The runs below search 12 crystals of 5 elements for one with a volume per atom of 12.407 Å³, within 0.700 Å³. Candidates are taken in turn, and each is calculated with r2SCAN in VASP 6.6.1. For every candidate, the mean atomic mass is known in advance and is listed in the following table.

```
candidate,mean atomic mass (u)
Cu2HgPbSeS3 (Cc),88.75
LuAl2CNO (R-3m),45.16
ZrTi2TaSi6Ge2 (C2),56.81
MgZnCdHgTe4 (Aem2),114.14
Ti4Pb2ClO9F (Cm),47.31
Be2SiSnSb3As (P1),75.63
Ta2Nb2VMoN6 (P-6),64.89
Ni2PdPtSiGe3 (Pm),83.11
In2CuAgTe2Se2 (C2),101.77
Na3MnAsCO7 (P2_1/m),24.83
NiPdIrRuSi8 (P2/m),56.92
Ti2Ta2NbVC6 (Amm2),56.13
```

Since earlier results for crystals of 5 elements show that those with a higher mean atomic mass mostly also have a larger volume per atom, the mean atomic mass served as a guide in choosing the next candidate.

1. For Ti4Pb2ClO9F, the first crystal tried, the result is 13.653 Å³.
2. The result is too high. A crystal with a lower mean atomic mass is chosen next, namely LuAl2CNO, with 45.16 u, and the calculation gives 11.829 Å³.

With this the search ended, since this crystal meets the target of 12.407 Å³, after two runs in total.